Using PBEsol in PySCF 2.15.1, the effective electron mass is calculated for candidates from 12 crystals that contain caesium in turn until one lies within 0.009 mₑ of 0.151 mₑ. Geometries come from a prior relaxation with r2SCAN. Earlier calculations give the band gap for every candidate, as shown in the following table.

```
candidate                   band gap (eV)
CsZnSb (P-6m2)                       0.35
Cs2SnCl6 (Fm-3m)                     2.62
CsZnP (P-6m2)                        0.62
CsAuBr3 (I4/mmm)                     0.56
CsPbI2Br (P4/mmm)                    1.19
CsGeI3 (cubic perovskite)            0.40
CsGeBr3 (cubic perovskite)           0.44
CsGeI2Br (P4/mmm)                    0.40
CsAu3Te2 (P-3m1)                     1.98
CsCaIBr2 (P4/mmm)                    4.00
CsGeCl3 (cubic perovskite)           0.73
CsPbBrCl2 (P4/mmm)                   1.46
```

In earlier results for crystals that contain caesium, the band gap and the effective electron mass mostly rise together: a larger band gap comes with a larger effective electron mass. This is used to select candidates.

The first calculation, for CsGeI2Br, yields an effective electron mass of 0.078 mₑ.

The value falls short of the target, so the search moves to a larger band gap. CsPbI2Br, at 1.19 eV, gives 0.152 mₑ.

This crystal meets the target, which ends the search.